Which of 12 crystals of four elements has a formation energy of 0.86 eV/atom, within 0.10 eV/atom? The formation energy is calculated one candidate at a time with PBE in VASP.

The candidates and their known mean atomic mass are listed here.

\begin{tabular}{lr}
\hline
candidate & mean atomic mass (u) \\
\hline
Sr2TaInN4 (C2/m) & 66 \\
Ba3NiP2O (P4/mmm) & 78 \\
BaSc2B2O7 (R32) & 30 \\
Li2HfMoO6 (R3) & 38 \\
SiGePbS6 (P2) & 56 \\
Al4SbP2N (P-4m2) & 38 \\
Sc2GaInN4 (Fmmm) & 41 \\
HfWMo2N4 (C2/m) & 76 \\
CoNiCuMo (I-4m2) & 69 \\
MnFeNi9Pd (P4mm) & 62 \\
Ba2FeNiO6 (P4/mmm) & 49 \\
Au4Br2N3Cl (C2) & 103 \\
\hline
\end{tabular}

The choice is guided by earlier results for crystals of four elements. In these, the formation energy is mostly higher where the mean atomic mass is higher. We start with Al4SbP2N, which gives -0.42 eV/atom. The value is below the target, so we pick a higher mean atomic mass. MnFeNi9Pd has 62 u and gives -0.06 eV/atom. This is too low. A crystal with a higher mean atomic mass is next: Ba3NiP2O, with 78 u. It gives -1.09 eV/atom. Contrary to the rule of thumb, the result for Ba3NiP2O moved away from the target. The mean atomic mass is not the only factor here. We go on. To bring the value up, a crystal with a higher mean atomic mass is chosen. This is Au4Br2N3Cl (103 u), which gives 0.83 eV/atom. This meets the target of 0.86 eV/atom. The search ends here.